We want to know at which biaxial strain in the (0001) plane the strain normal to the plane of Sn5Se4S (R-3m) reaches -0.546 %, within 0.100 %. We answer this with PBEsol calculations in VASP. Runs are available at -1, -0.5, +0.5 and +1 % and at no other settings.

We begin at -0.5 % and obtain 0.570 %.

The value obtained so far is too high. Since a crystal that is stretched in a plane usually gets thinner across it, the next run uses +1 %, which gives -1.074 %.

Drawing a straight line through the last two points puts the target near +0.52 %. We run the closest available setting, +0.5 %, and obtain -0.525 %.

The result is close enough to the target of -0.546 %, and no further runs are needed.